This section searches 12 crystals that contain calcium for a shear modulus of 68.17 GPa, with a tolerance of 3.00 GPa. The shear modulus is calculated for each candidate in turn, with MACE-MPA-0 in MACE.

Earlier calculations give the formation energy of each candidate, as listed below.

| candidate | structure | formation energy (eV/atom) |
|---|---|---|
| Ca3ZnO4 | Cmmm | -2.64 |
| K2Ca2BiAs | P4mm | -0.77 |
| CaSiGe | R3m | -0.44 |
| Ca2Ag2SbAs | Pmm2 | -0.65 |
| Ca4SbAs | I4mm | -0.89 |
| CaZn2O3 | I-4m2 | -1.98 |
| CaMg2Ni3H9 | P-3m1 | -0.32 |
| Ba2CaSn3O9 | P4/mmm | -2.30 |
| CsCaI2Cl | P4/mmm | -1.97 |
| BaCaSn2O6 | P4/mmm | -2.28 |
| CaMgRh4O8 | F-43m | -1.44 |
| BaCaZr2O6 | Fm-3m | -3.30 |

Earlier results for crystals that contain calcium show that those with a higher formation energy mostly have a lower shear modulus. This guides the choice of the next candidate. First, CaZn2O3 is calculated. Its shear modulus is 25.84 GPa. Too low, so Ca3ZnO4 is tried next, with a lower formation energy of -2.64 eV/atom. Its result is 48.34 GPa. A linear estimate places the target at a formation energy of about -3.22 eV/atom. The nearest candidate still available is BaCaZr2O6, with -3.30 eV/atom, and its result is 84.36 GPa. The search ended without a match. Judging by the results so far and the rule that guided the search, the wanted crystal should have a formation energy between -3.30 eV/atom and -2.64 eV/atom, but none of the untried candidates falls in that range. The closest result was that of BaCaZr2O6, at 84.36 GPa.